Volume per atom of SiGe2 (P3m1) as a function of biaxial strain in the (0001) plane

Sought: the biaxial strain in the (0001) plane that gives SiGe2 (P3m1) a volume per atom of 22.19 Å³, within 0.08 Å³. All runs were made with Tersoff in LAMMPS. No settings other than 0, +1.5, +3 and +4.5 % were considered in the calculations.

A first run is made at 0 %. It gives 21.71 Å³.

The next run used +1.5 %, which gave 22.23 Å³. This setting was chosen on the side indicated by physics, since stretching a crystal usually gives it more volume and the preceding value was too low. The deviation from the target is within the tolerance. The search was therefore closed.